**Matching a set minimum direct gap within a group of crystals of four elements**

The task is to find a crystal among 10 crystals of four elements whose minimum direct gap is 0.33 eV. A deviation of 0.04 eV is allowed. We calculate one candidate after another with PBE in FLEUR. The crystal structures were relaxed beforehand with PBE+D3(BJ). The following table gives the known mean atomic mass of every candidate.

```
candidate   structure  mean atomic mass (u)
WMoTe2S2         P3m1                 99.85
Al4TeSeS2        P3m1                 47.33
BiSbTeSe2         R3m                123.26
ZrHf2TiS8        P2/m                 62.71
ZrSnSe3S         P3m1                 79.82
ZrSn4Se2S8       P3m1                 65.37
W2Mo2Se5S3       P3m1                 87.55
GaIn3Se3S        P3m1                 85.39
YCuCl2F2         P4mm                 43.56
BiSbTe2S          R3m                123.60
```

We know something about crystals of four elements from earlier results. When their mean atomic mass rises, their minimum direct gap mostly falls. So a candidate with a higher mean atomic mass likely has a smaller minimum direct gap.

1. Al4TeSeS2 is calculated first. Its minimum direct gap is 1.22 eV.
2. The last result is too high. We therefore try WMoTe2S2, whose mean atomic mass of 99.85 u is higher. This gives 1.35 eV.
3. The result for WMoTe2S2 moved away from the target. This goes against the rule of thumb. So the mean atomic mass is not all that counts. We continue the search. We are above the target. Next is BiSbTe2S, with a higher mean atomic mass of 123.60 u. Its result is 0.18 eV.
4. The last two results give a linear estimate. The target should lie at a mean atomic mass of about 120.56 u. Among those left, BiSbTeSe2 is closest at 123.26 u. It yields 0.35 eV.

This is the crystal we were looking for. The search stops here.